Goal: among 12 crystals that contain indium, find one whose mean nearest-neighbour distance is 1.7258 Å, allowing 0.0500 Å either way. We run AM05 in SIESTA 5.4.2 for one candidate at a time. Here are the candidates with their known mean atomic mass:

```
candidate,structure,mean atomic mass (u)
AlGaIn2Te4,I222,105
InPbI3,Cmcm,141
InCu,CsCl type,89
InAs,zinc blende,95
Ga2InSb3,Imm2,103
K2InBiI6,Fm-3m,116
GaInAsP,R3m,73
Al5InAs6,P3m1,58
In4AsP3,Amm2,78
InAg9BiSb,P3m1,118
In2Si2O7,C2/m,36
AlGaIn2O6,R3,42
```

Earlier results for crystals that contain indium show that those with a higher mean atomic mass mostly have a larger mean nearest-neighbour distance. We use that to pick the next candidate.

First up is AlGaIn2Te4, with a mean nearest-neighbour distance of 2.8858 Å. To bring the value down, we choose a crystal with a lower mean atomic mass, namely In2Si2O7 (36 u). The result is 1.7330 Å. This crystal meets the target of 1.7258 Å within the tolerance, and the search ends.